Goal: a density of 6.820 g/cm³ (within 0.020 g/cm³) for PbTiO3 (I4/m), to be reached by adjusting the biaxial strain in the (001) plane. All runs used PBEsol in Quantum ESPRESSO. The runs were limited to 0, +1.2, +2.4 and +3.6 %. No other settings were possible.

Run 1 was made at 0 % and gave 6.954 g/cm³. Since the value was too high and stretching a crystal usually lowers its density, the setting was moved to +1.2 %. That run gave 6.832 g/cm³. The search ended here, since the result was inside the tolerance. Total: two runs.